# Finding the strain along [100] under uniaxial stress that gives Ta5NbC6 (C2/m) a desired volume per atom

The question addressed here is at which strain along [100] under uniaxial stress the volume per atom of Ta5NbC6 (C2/m) reaches 11.215 Å³, within 0.007 Å³, and it is answered by r2SCAN calculations in VASP 6.6.1. Calculations are available only at -0.8, 0, +0.8 and +1.6 %, so the answer can be given only in terms of these settings.

Starting at -0.8 %, the first run returns 11.123 Å³. The present value is too low. Given that stretching a crystal usually gives it more volume, the appropriate step is towards 0 %, and the run at that setting returned 11.166 Å³.

From a straight line through the last two results, the target should be reached at about +0.91 %, and the run at the nearest available setting, +0.8 %, yields 11.211 Å³. Since this agrees with the target of 11.215 Å³ within the tolerance, no further runs are needed.

The runs described above are collected in the table below, in the order in which they were carried out.

| strain (%) | volume per atom (Å³) |
|---|---|
| -0.8 | 11.123 |
| 0 | 11.166 |
| 0.8 | 11.211 |